The question is which pressure brings the minimum direct gap of AlGaIn2N4 (P3m1) to 1.84 eV, within 0.02 eV. It is answered with HSE06@PBE in GPAW. Before these calculations, all structures had been relaxed with PBE. The data set covers 0, 3, 6, 9 and 12 GPa and no other settings.

The search begins at 0 GPa, with a result of 1.54 eV. The first run used a setting at one end of the range. Its result was too low. Only settings on one side are left. The next run uses 3 GPa and gives 1.63 eV.

Drawing a straight line through the last two results puts the target near 10.0 GPa. The closest setting we can use is 9 GPa. The result is 1.78 eV. A linear estimate places the target at about 11.4 GPa. So the next run is at 12 GPa, which gives 1.85 eV. The target is met within the tolerance. The search ends after four runs.